Searching cadmium-doped crystals for a chosen change in volume per atom

To find which of 10 cadmium-doped crystals reached a change in volume per atom of 1.590 %, within 0.100 %, candidates were calculated singly with LDA in the unnamed plane-wave code. Below are the candidates together with their distance to the site's neighbours, as found in earlier calculations.

<table>
<tr><th>candidate</th><th>crystal structure</th><th>defect</th><th>mean distance to neighbours (Å)</th></tr>
<tr><td>Li2SiO3</td><td>Cmc2_1</td><td>Cd-doped, cell of 36 atoms</td><td>2.302</td></tr>
<tr><td>ZnHg2Te3</td><td>Imm2</td><td>Cd-doped, cell of 30 atoms</td><td>2.768</td></tr>
<tr><td>In</td><td>fcc</td><td>Cd-doped, cell of 27 atoms</td><td>3.236</td></tr>
<tr><td>InGaZnO4</td><td>R3m</td><td>Cd-doped, cell of 28 atoms</td><td>2.105</td></tr>
<tr><td>GaInAs2</td><td>P3m1</td><td>Cd-doped, cell of 32 atoms</td><td>2.542</td></tr>
<tr><td>Al2AsP</td><td>P3m1</td><td>Cd-doped, cell of 48 atoms</td><td>2.504</td></tr>
<tr><td>Na2Au</td><td>I4/mcm</td><td>Cd-doped, cell of 24 atoms</td><td>3.360</td></tr>
<tr><td>Al2GaP3</td><td>P3m1</td><td>Cd-doped, cell of 24 atoms</td><td>2.476</td></tr>
<tr><td>Cu3Ag3Sn2</td><td>Pmm2</td><td>Cd-doped, −0.75% biaxial strain in the (100) plane, cell of 32 atoms</td><td>2.830</td></tr>
<tr><td>Al4CuPt</td><td>R-3m</td><td>Cd-doped, cell of 24 atoms</td><td>2.603</td></tr>
</table>

Among cadmium-doped crystals, a larger distance to the site's neighbours had mostly gone together with a smaller change in volume per atom in earlier results. The search made use of this.

The calculation for Cd-doped ZnHg2Te3, the first candidate, gave 1.349 %. With the result too low, the next pick was Cd-doped Al4CuPt, whose distance to the site's neighbours was smaller at 2.603 Å. It gave 1.576 %. This was the crystal in question, since its value lay within the tolerance of the target.